# The hunt for a set shear modulus among crystals that contain silicon

The search here runs through 11 crystals that contain silicon, looking for a shear modulus of 29.47 GPa within 1.00 GPa. Each candidate is calculated in turn with GFN1-xTB, using tblite.

Earlier calculations already give the volume per atom of each candidate, as the table shows.

| candidate | structure | volume per atom (Å³) |
|---|---|---|
| TaSi3Ge3C | Cm | 19.0 |
| Si5Sn3 | P-43m | 25.6 |
| Si3Ge4Sn3 | R3m | 26.0 |
| Si3PbC4 | Cm | 12.5 |
| Si9Sn2C | P3 | 20.7 |
| Si5Sn | Cmc2_1 | 24.8 |
| HfSi4PbN8 | P1 | 12.1 |
| Si10GeSn | Cm | 22.8 |
| Si2GeSn3 | P3m1 | 27.7 |
| Si2Ge3Sn | I-4m2 | 24.5 |
| Si5Ge5Sn2 | Cm | 24.3 |

Guided by earlier results for crystals that contain silicon, the search relies on the finding that those with a larger volume per atom mostly show a lower shear modulus.

A calculation for Si2GeSn3 opens the search and yields 21.69 GPa.

To bring the value up, a crystal with a smaller volume per atom is chosen: Si3Ge4Sn3, at 26.0 Å³. It gives 24.08 GPa.

Joining the last two results with a straight line points to a volume per atom of roughly 22.2 Å³. That makes Si10GeSn, with 22.8 Å³, the next choice. It returns 42.37 GPa.

A linear estimate aims at a volume per atom of about 25.1 Å³, and Si5Sn, at 24.8 Å³, is the nearest candidate remaining. It gives 29.28 GPa.

This crystal fits, and the search ends here.